The lattice parameter a of MgZnTe2 (P3m1) is to be brought to 4.15 Å, within 0.02 Å, by choosing the share of Te replaced by Se. Each run is a PBEsol calculation in ABINIT. Restrict the search to 0, 16.7, 83.3 and 100 %, since these are the only settings at which runs can be carried out.

The first run, at 0 %, gives 4.40 Å. The first run, at the outermost setting, gave a value that is too high. With that, the search can only move in one direction. Next comes 83.3 %, with a result of 4.14 Å.

The result agrees with the target of 4.15 Å within the tolerance, so no further runs are needed. By interpolation, the setting for exactly 4.15 Å is about 80.1 %.